Using PBE in the unnamed plane-wave code, we calculate the band gap of 11 crystals of space group P-4m2 that contain nitrogen one at a time until one comes to 2.68 eV, within 0.07 eV. From earlier calculations, the candidates have these values of mean nearest-neighbour distance:

```
candidate	mean nearest-neighbour distance (Å)
GaInN2	2.04
In2PN	2.33
B2PN	1.74
GaAlN2	1.92
V3Zn3Ga2N2	2.18
V3Ga2Fe3N2	2.07
Al2GaInN4	1.96
Ga4P3N	2.26
V3Mn3Ga2N2	2.08
ScGaN2	2.03
V3Ga2Ni3N2	2.08
```

We choose with a rule drawn from earlier results for crystals of space group P-4m2 that contain nitrogen: a larger mean nearest-neighbour distance mostly means a smaller band gap.

Our first choice is GaInN2. Its band gap is 0.19 eV. That is too low, so next we take a crystal with a smaller mean nearest-neighbour distance: GaAlN2, whose mean nearest-neighbour distance is 1.92 Å. It gives 2.65 eV. Since the result lies within the tolerance, this is the crystal sought and no further candidates need checking.